TaNi2 (I4/mmm): setting the Fermi velocity by way of the biaxial strain in the (100) plane

Using PBE in SIESTA, we look for the biaxial strain in the (100) plane that brings the Fermi velocity of TaNi2 (I4/mmm) to 3.96 ×10⁵ m/s, within 0.01 ×10⁵ m/s. What we have to work with is a fixed set of settings, namely 0, +0.75, +1.5 and +2.25 %.

First we try 0 %. That gives 4.01 ×10⁵ m/s. The first run lay at the limit of the available settings, and its value is too high. Of the settings left, +0.75 % is taken next. The result is 3.96 ×10⁵ m/s. This lands close enough to 3.96 ×10⁵ m/s, so we are done after two runs.